Our goal here is a mean nearest-neighbour distance of 2.5552 Å for In2AsP (P-4m2), within 0.0020 Å. We vary the biaxial strain in the (100) plane and calculate each setting with LDA in GPAW. The runs are limited to -2, -1, 0, +1 and +2 %, and nothing in between.

At -2 %, our first calculation gives 2.5229 Å. Right now we are too low. Here the physics helps: stretching a crystal usually moves its atoms apart. That points us to -1 %, which gives 2.5345 Å.

A straight line through our last two results says about +0.8 %. We pick +1 %, the setting nearest to it, and get 2.5562 Å. Close enough: the result sits within the tolerance, so the search ends here.